# Selecting among crystals of space group P2/m by minimum direct gap

Goal: a minimum direct gap of 2.15 eV, within 0.06 eV, among 8 crystals of space group P2/m. Candidates are calculated singly with LDA in Quantum ESPRESSO. Earlier calculations give the mean nearest-neighbour distance of each candidate:

```
candidate	mean nearest-neighbour distance (Å)
Mg4ZnCdO6	2.09
CuSbCl4	2.46
CuSbBr4	2.61
Sc2AlInN4	2.16
YScIn2N4	2.28
Mg4CdHgO6	2.13
CuSbI4	2.81
YAlIn2N4	2.18
```

Among crystals of space group P2/m, a larger mean nearest-neighbour distance mostly goes with a smaller minimum direct gap, as earlier results show. The search uses this to pick candidates. First comes Mg4ZnCdO6, whose minimum direct gap is 2.75 eV. The value exceeds the target. A crystal with a larger mean nearest-neighbour distance is next, YScIn2N4 with 2.28 Å, and it gives 2.17 eV. Its value matches the target of 2.15 eV within the tolerance, so this is the crystal we were looking for.